**Tuning the density of ZrB2 (P6/mmm) by biaxial strain in the (11-20) plane**

This section determines the biaxial strain in the (11-20) plane at which the density of ZrB2 (P6/mmm) reaches 6.175 g/cm³, within 0.010 g/cm³, using PBE calculations in GPAW. Runs can be carried out at -2.4, -1.6, -0.8 and 0 %, and at no other setting.

A first calculation at 0 % yields 6.099 g/cm³. Physical reasoning fixes the next step. The present value is too low, and stretching a crystal usually lowers its density, so the search continues with -0.8 %, giving 6.182 g/cm³. This is within the tolerance, and the search ends after two runs.